### Finding the biaxial strain in the (001) plane that gives BaAsF (Cmcm) a target strain normal to the plane

At which biaxial strain in the (001) plane does the strain normal to the plane of BaAsF (Cmcm) come to -0.71 %, within 0.08 %? We answer this with r2SCAN calculations in the unnamed plane-wave code. Runs are available at -2, -1, +1 and +2 % and at no other setting.

The first run, at -2 %, gives 0.81 %.

The value so far is too high. Since a crystal that is stretched in a plane usually gets thinner across it, the search moves to +1 %, which gives -0.36 %.

From the last two runs, a linear estimate puts the target at about +1.9 %. The run at +2 %, the nearest available setting, returns -0.69 %.

With this the search reaches -0.71 % within the tolerance and stops.